I looked for a crystal among 9 crystals that contain copper whose minimum direct gap is 2.267 eV to within 0.070 eV, computing one at a time with LDA in Quantum ESPRESSO 7.5. Geometries come from an earlier relaxation with PBEsol. The mean atomic mass is already known for each candidate:

```json
[
  {"candidate": "TiCdCu2S4 (I-42m)", "mean atomic mass (u)": 52.0},
  {"candidate": "GaCuO2 (P6_3/mmc)", "mean atomic mass (u)": 41.3},
  {"candidate": "LaCuSeO (P4/nmm)", "mean atomic mass (u)": 74.4},
  {"candidate": "GaInCu2S4 (I-4)", "mean atomic mass (u)": 55.0},
  {"candidate": "CuBr (P6_3/mmc)", "mean atomic mass (u)": 71.7},
  {"candidate": "Cu3SbS3 (R3c)", "mean atomic mass (u)": 58.4},
  {"candidate": "CuScO2 (P6_3/mmc)", "mean atomic mass (u)": 35.1},
  {"candidate": "CuScO2 (R-3m)", "mean atomic mass (u)": 35.1},
  {"candidate": "Rb2Ti2Cu2PN3 (Fmm2)", "mean atomic mass (u)": 46.7}
]
```

Among crystals that contain copper, those with a higher mean atomic mass have mostly had a smaller minimum direct gap in earlier results. That guides which candidate to try.

First candidate GaInCu2S4, result 0.293 eV.

Fell short. Next, CuScO2 (P6_3/mmc), whose mean atomic mass is lower at 35.1 u, gives 2.308 eV.

This crystal fits, so the search stops.